Our task is to find, among 8 crystals that contain vanadium, a crystal with a refractive index at 589 nm with excitons of 2.5, within 0.1. Each candidate is calculated in turn with HSE06+BSE, using VASP. The crystal structures used here had been relaxed beforehand with r2SCAN. From earlier calculations we already know the energy of the first bright exciton of each candidate, as listed in the following table.

| candidate | structure | first bright exciton (eV) |
|---|---|---|
| ScVO4 | I4_1/a | 3.474 |
| VAlO4 | Cmcm | 3.414 |
| YVO4 | I4_1/a | 3.525 |
| VGaO4 | Cmcm | 3.702 |
| YVO4 | I4_1/amd | 3.682 |
| BiVO4 | I4_1/amd | 3.276 |
| YScV2O8 | I-4 | 3.468 |
| VGa3O7 | R3m | 3.767 |

Within crystals that contain vanadium, earlier results show that a lower refractive index at 589 nm with excitons is mostly found together with a higher energy of the first bright exciton, and we let this guide the choice.

Our first choice is VGaO4, for which we obtain 2.1.

To raise the result, a candidate with a lower energy of the first bright exciton is selected: BiVO4 (3.276 eV), giving 2.5.

Since this is within the tolerance of the target, this crystal is the one we were looking for.